We have 13 crystals that contain germanium. We want one with an effective hole mass of 0.656 mₑ, give or take 0.080 mₑ. Each candidate is calculated separately with PBE in the unnamed plane-wave code. The next table shows one known value per candidate. It is the minimum direct gap, taken from earlier calculations.

\begin{tabular}{lrr}
\hline
candidate & structure & minimum direct gap (eV) \\
\hline
MgSi2GeO7 & C2 & 3.860 \\
ZnCdGe2O4 & Cm & 1.438 \\
GeC & R-3m & 1.576 \\
SiGe2SnO8 & P2/m & 1.441 \\
ZrGe3Sn2O9 & P-3m1 & 2.289 \\
Si3Ge & P3m1 & 0.620 \\
GePb4Te2Se3 & Cm & 0.485 \\
SiGeSn2O8 & Cmm2 & 1.192 \\
Si5GeC6 & P3m1 & 3.111 \\
Si4GeSnN8 & Pm & 2.726 \\
Sc2GeTe2S2 & I-4m2 & 0.634 \\
Mg2ZnGeO4 & Amm2 & 2.038 \\
Si5GeC4 & I-4 & 1.048 \\
\hline
\end{tabular}

Earlier results for crystals that contain germanium show a trend. Those with a larger minimum direct gap mostly have a larger effective hole mass. We use this to guide our choice. First we calculate SiGe2SnO8. The result is 1.492 mₑ. The value lies above the target. The next candidate should have a smaller minimum direct gap. Si3Ge has 0.620 eV, and it gives 0.194 mₑ. A linear estimate from the last two results places the target near a minimum direct gap of 0.912 eV. The closest remaining candidate is Si5GeC4, at 1.048 eV, giving 0.637 mₑ. This is the crystal we were looking for. The search stops here.